Picking one of the crystals that contain phosphorus by its formation energy

Here we ask which of 14 crystals that contain phosphorus comes within 0.030 eV/atom of a formation energy of -0.433 eV/atom. Calculations with PBE in VASP 6.6.1 are run for one candidate after another.

From earlier calculations, we already know the volume per atom of each candidate. The table below lists these values.

| candidate | structure | volume per atom (Å³) |
|---|---|---|
| Na6BiP | P-6m2 | 27.6 |
| Li3Bi2PS6 | P-3m1 | 19.9 |
| YAg2P2 | I4/mmm | 18.7 |
| TaFeP | Pnma | 12.7 |
| SrCo2P3 | P2_1/c | 18.3 |
| AlGaAsP | Cm | 22.2 |
| Ga2In3As4P | Imm2 | 26.6 |
| Ga3SbAsP | P3m1 | 24.8 |
| Ga2In2SbAsP2 | Pmm2 | 26.5 |
| AlInAsP | P-4m2 | 24.9 |
| SnPbSbP | R3m | 33.7 |
| Al3GaP2N2 | Cmc2_1 | 15.3 |
| V12AsP6 | P-6 | 13.0 |
| In6As3P2N | P31m | 25.8 |

We can use what earlier results tell us about crystals that contain phosphorus. In these, the ones with a larger volume per atom mostly also have a higher formation energy, and this steers the search.

Our first calculation is for TaFeP, with a result of -0.854 eV/atom.

That is too low, so next we take a crystal with a larger volume per atom: AlGaAsP, whose volume per atom is 22.2 Å³. It gives -0.449 eV/atom.

This crystal matches the target of -0.433 eV/atom, so the search ends after two runs.